**Biaxial strain in the (001) plane required for a given volume per atom of Zn3Cd3SeS5 (Cm)**

Problem: find the biaxial strain in the (001) plane at which the volume per atom of Zn3Cd3SeS5 (Cm) reaches 22.34 Å³ within 0.02 Å³. The volume per atom is calculated with PBEsol in GPAW. Runs can be performed at -0.5, 0, +0.5 and +1 %, and at no other setting.

At -0.5 % the calculation yields 22.22 Å³.

Present result: too low. Relevant relation: stretching a crystal usually gives it more volume. Next setting: +0.5 %. Result at +0.5 %: 22.45 Å³.

The linear estimate based on the last two runs is +0.02 %. At 0 %, the nearest setting available, the result is 22.34 Å³.

The deviation from 22.34 Å³ is within the tolerance. The search is complete after three runs.